The aim of this search is to find the biaxial strain in the (001) plane at which the volume per atom of WO3 (P2_1/c) reaches 13.540 Å³, within 0.020 Å³. Each run is a PBEsol calculation in VASP 6.6.1. The set of settings for which runs can be carried out is fixed to -1, 0, +1 and +2 %.

The search starts at 0 %, where the result is 13.738 Å³.

The current result is too high. Since stretching a crystal usually gives it more volume, the next setting is chosen on the side that corrects this, which is -1 %. It gives 13.540 Å³.

That is close enough to the target of 13.540 Å³, and the search stops after two runs.